The question addressed here was at which strain along [001] under uniaxial stress the volume per atom of Sn (I4_1/amd) would equal 26.962 Å³ to within 0.010 Å³. It was answered with PBEsol calculations in VASP. The grid of settings comprised -1, -0.5, 0, +0.5 and +1 % only.

Starting at +0.5 %, we obtained 26.929 Å³.

The result was too low. It is known that stretching a crystal usually gives it more volume. The search therefore moved to +1 %, and this run gave 26.997 Å³.

The settings +0.5 % and +1 % are neighbours, and the target of 26.962 Å³ lay between their results. Neither result fell within the tolerance, so the search ended without a match. The closest was +0.5 % at 26.929 Å³. A linear estimate between the two put the target near +0.74 %.